From 13 single layers that contain chlorine, find one with an effective hole mass of 1.5 mₑ, to within 0.1 mₑ. Candidates are calculated singly with PBEsol in GPAW 26.7.0. The minimum direct gap of each candidate is known from earlier calculations:

| candidate | minimum direct gap (eV) |
|---|---|
| RbNbCl6 | 2.141 |
| CdBiClO2 | 3.193 |
| Mg2Br3Cl | 3.461 |
| CdBiSe2Cl | 0.768 |
| YCl3 | 5.047 |
| NbAgCl6 | 1.413 |
| GeSnPCl | 1.271 |
| PbClF | 4.127 |
| CaCl2 | 5.992 |
| CdBiS2Cl | 1.249 |
| AsCl3 | 3.171 |
| LiNbCl6 | 2.196 |
| PbCl2 | 3.550 |

Earlier results for single layers that contain chlorine show that those with a larger minimum direct gap mostly have a larger effective hole mass. This guides the choice of the next candidate.

1. The search begins with GeSnPCl, which gives 0.3 mₑ.
2. To bring the value up, AsCl3 is taken next, since its minimum direct gap is larger (3.171 eV). The result is 2.7 mₑ.
3. The straight line through the last two points meets the target at a minimum direct gap near 2.221 eV. The candidate closest to this is LiNbCl6 (2.196 eV): 2.0 mₑ.
4. From the last two results, a linear estimate points to a minimum direct gap of about 1.500 eV. Of the remaining crystals, NbAgCl6, at 1.413 eV, is nearest. It gives 1.5 mₑ.

This is the crystal that was looked for, so the search ends here.